### A target band gap among crystals that contain niobium

Among 14 crystals that contain niobium, we look for a band gap of 3.2 eV within 0.1 eV, computing each candidate with mBJ in VASP 6.6.1. Before these calculations, we relax the crystal structures with PBEsol.

The following table gives the known mean atomic mass of each candidate:

| candidate | structure | mean atomic mass (u) |
|---|---|---|
| NbInSi2O8 | I-4m2 | 33 |
| Na2TaNbO6 | R3 | 42 |
| NaNb2CuO6 | R3 | 37 |
| K2TaNbO6 | P4/mmm | 45 |
| NbInO4 | Cmmm | 45 |
| KNaTaNbO6 | R3m | 43 |
| NbP | I4_1md | 62 |
| YNbO4 | I-4m2 | 41 |
| ScNbSiGeO8 | I-4m2 | 31 |
| NbInGe2O8 | I-4m2 | 40 |
| Li2TaNbO6 | Amm2 | 38 |
| Ba2ScNbO6 | Amm2 | 51 |
| LiTaNbHO6 | R3 | 38 |
| KNbO3 | R3m | 36 |

Among crystals that contain niobium, a higher mean atomic mass has mostly gone together with a smaller band gap in earlier results, and the search makes use of this.

The first candidate is K2TaNbO6, and its band gap comes out as 2.8 eV.

To raise the result, we pick KNaTaNbO6, whose mean atomic mass is lower at 43 u. The calculation gives 3.2 eV.

That is within the tolerance, so the search has found its crystal.